# Which of the crystals that contain lithium has the wanted Young's modulus

Among 8 crystals that contain lithium, one with a Young's modulus of 181.9 GPa, within 3.0 GPa, is sought. Calculations with PET-OMAD-S in UPET are run one candidate at a time. The table below shows the mean nearest-neighbour distance for each candidate. The values come from earlier calculations.

\begin{tabular}{lrr}
\hline
candidate & structure & mean nearest-neighbour distance (Å) \\
\hline
Li4CuAg3S4 & I-42m & 2.4668 \\
LiAlAu2 & Heusler & 2.6873 \\
LiMoS2 & R-3m & 2.4588 \\
Li4WO4 & I4/m & 1.8856 \\
Li3Ag & Cu3Au type & 2.8492 \\
LiPd2Bi & Heusler & 2.7929 \\
Li2CrO4 & Cmcm & 1.7475 \\
NaLiAg6I8 & F-43m & 2.8125 \\
\hline
\end{tabular}

Earlier results for crystals that contain lithium show a trend. Those with a larger mean nearest-neighbour distance mostly have a lower Young's modulus. We use this to guide the choice.

First, Li3Ag is calculated. The result is 28.3 GPa. Too low. A crystal with a smaller mean nearest-neighbour distance is next. Li4WO4 has 1.8856 Å and gives 180.4 GPa. This is the crystal we were looking for. No more candidates are needed.